### Searching crystals of space group Pm that contain sulfur for a wanted formation energy

The task is to find a crystal with a formation energy of -0.9798 eV/atom among 14 crystals of space group Pm that contain sulfur. A result within 0.0300 eV/atom counts. We run MACE-MPA-0+D3(BJ) in MACE, one candidate at a time. To guide the choice, we use the mean atomic mass. It is known for all candidates, as listed below.

| candidate | mean atomic mass (u) |
|---|---|
| HfSnSe2S2 | 86.54 |
| In4TeSe2S | 97.11 |
| Bi2Sb2Te5S | 133.15 |
| AlGa3In4Se4S4 | 71.22 |
| MgZn2CdS4 | 49.46 |
| PtSn3Se3S5 | 79.04 |
| Sb8TeSe5S6 | 84.44 |
| Zn2CdHgS4 | 71.50 |
| Sn2Se3S | 84.40 |
| Zn2CdHgSe3S | 89.09 |
| Cd2Hg6Te6SeS | 144.06 |
| Cd8TeSe3S4 | 87.00 |
| HfSn3Se3S5 | 77.65 |
| Bi4Sb4TeSe5S6 | 101.89 |

In earlier results for crystals of space group Pm that contain sulfur, mean atomic mass and formation energy mostly rise together. So we pick candidates by their mean atomic mass.

The first candidate is Cd2Hg6Te6SeS. Its formation energy comes out at -0.1876 eV/atom.

Since the value exceeds the target, the next candidate should have a lower mean atomic mass. This is AlGa3In4Se4S4, at 71.22 u, which yields -0.6117 eV/atom.

Too high, so the next pick has a lower mean atomic mass. That is MgZn2CdS4, at 49.46 u, and it comes out at -0.9685 eV/atom.

So this is the crystal that matches the target of -0.9798 eV/atom. The search ends.